Suppose we need the density of states near the Fermi level of HfNi4As2 (P4_2/mnm) to be 0.810 states/eV per atom, within 0.009 states/eV per atom. We find the thickness of a film with (001) faces that achieves this by calculating with PBE in the unnamed code at one setting after another. The available settings are 3.8, 5.6, 7.5 and 9.4 Å. Any answer therefore has to be one of these values.

At 7.5 Å, the starting point, the calculation yields 0.837 states/eV per atom. The value is above the target. With only one point we cannot yet say in which direction to move, so we try 3.8 Å next and get 1.046 states/eV per atom. That moved us away from the target. We therefore go to the other side, to 9.4 Å, and get 0.814 states/eV per atom. The value is within the tolerance, which completes the search after three runs.